Using PBE in CP2K 2026.2, I calculate the effective electron mass of 14 crystals that contain indium one by one until one comes to 0.21 mₑ, within 0.01 mₑ. The crystal structures come from an earlier relaxation with PBEsol.

Earlier calculations give the minimum direct gap for each candidate, as listed here.

```
candidate	minimum direct gap (eV)
AlGa2InO6 (P-3m1)	2.26
ScInN2 (P3m1)	1.50
GaIn3N4 (C2/m)	0.98
Y2ScInN4 (Cm)	1.35
ScIn2N3 (P-3m1)	1.21
GaInO3 (R-3)	1.88
Sc5InN6 (P-3m1)	1.27
AlGa4In2N7 (Imm2)	0.86
GaInO3 (R32)	1.80
Y2Sc2InN5 (R3m)	1.19
InHO2 (Pmn2_1)	2.03
ScInSiGeO7 (P1)	3.38
YInN2 (P3m1)	0.81
AlGaIn2O6 (R-3)	2.02
```

To pick candidates, I rely on what earlier results show for crystals that contain indium: those with a larger minimum direct gap mostly have a larger effective electron mass.

I start with ScIn2N3. The calculation gives 0.16 mₑ. This is too low, so I take a crystal with a larger minimum direct gap next: ScInN2, whose minimum direct gap is 1.50 eV. It gives 0.21 mₑ. It matches the target of 0.21 mₑ within the tolerance, so this is the crystal I was looking for.